Matching a set band gap within crystals that contain lanthanum

Among 8 crystals that contain lanthanum, a band gap of 2.69 eV (tolerance 0.20 eV) is sought. Each candidate is calculated in turn with revPBE using GPAW. For all candidates, the mean atomic mass is known beforehand:

```
candidate           mean atomic mass (u)
LaPb2PO6 (Fm-3m)                    68.0
BaLaPbPO6 (F-43m)                   61.0
Ba2LaPO6 (Fm-3m)                    54.1
LaYAl2O6 (R32)                      37.8
LaPd3 (Cu3Au type)                 114.5
LaAl3Cu (I4mm)                      56.7
LaPt5 (P6/mmm)                     185.7
LaLuAl2O6 (R32)                     46.4
```

For crystals that contain lanthanum, previous results link a higher mean atomic mass to a smaller band gap in most cases, which informs the next choice.

Starting with LaPb2PO6 gives a band gap of 2.12 eV.

To bring the value up, Ba2LaPO6 is taken next, with a lower mean atomic mass of 54.1 u. It gives 4.28 eV.

Linear estimate: mean atomic mass about 64.3 u. Nearest remaining candidate: BaLaPbPO6, at 61.0 u. Result: 2.72 eV.

This is the crystal sought, and the search ends.